Which strain along [010] under uniaxial stress gives TiMo2 (Fmmm) a density of 8.273 g/cm³? We accept results within 0.008 g/cm³. The calculations use LAMMPS with EAM. The choice is limited to -2, -1, 0, +1 and +2 %. A run at a setting in between is not possible.

We begin with 0 % and obtain 8.196 g/cm³. So far the result is too low. Because stretching a crystal usually lowers its density, the next setting is -1 %. It gives 8.234 g/cm³. A straight line through the last two runs reaches the target at about -2.0 %. The nearest available setting is -2 %. It gives 8.269 g/cm³. That is close enough. -2 % gives 8.269 g/cm³, which matches the target of 8.273 g/cm³.